One candidate at a time, the change in volume per atom of 9 yttrium-doped crystals is calculated with MACE-MPA-0 in MACE 0.3.16 until one lies within 0.1 % of 2.0 %.

Listed below is the distance to the site's neighbours of every candidate, as obtained in earlier calculations.

```
candidate  crystal structure                     defect  mean distance to neighbours (Å)
SrHfP2                  R-3m  Y-doped, cell of 28 atoms                            2.903
SrTaNO2                 C2/m  Y-doped, cell of 40 atoms                            2.824
ScAl2InO6                 R3  Y-doped, cell of 40 atoms                            2.298
La4Bi3                 I-43d  Y-doped, cell of 28 atoms                            3.506
Cu2ZnSnS4                I-4  Y-doped, cell of 32 atoms                            2.593
ScTaO4                  P2/c  Y-doped, cell of 24 atoms                            2.261
Sc3Al2N5                C2/m  Y-doped, cell of 30 atoms                            2.306
Li3LaMn2              P6/mmm  Y-doped, cell of 36 atoms                            3.006
Sc2S3                   Fddd  Y-doped, cell of 40 atoms                            2.695
```

Guiding the choice is a trend seen in earlier results for yttrium-doped crystals, where a larger distance to the site's neighbours mostly goes with a smaller change in volume per atom.

For Y-doped Li3LaMn2, the first candidate, the change in volume per atom comes out as -0.8 %.

With the result too low, Y-doped ScTaO4 is chosen for its smaller distance to the site's neighbours of 2.261 Å. It yields 2.6 %.

The last two results, joined by a straight line, point to a distance to the site's neighbours near 2.392 Å. Next is Y-doped Sc3Al2N5, whose distance to the site's neighbours of 2.306 Å is closest, and it gives 2.0 %.

That value lies close enough to 2.0 %, and this crystal ends the search after three runs.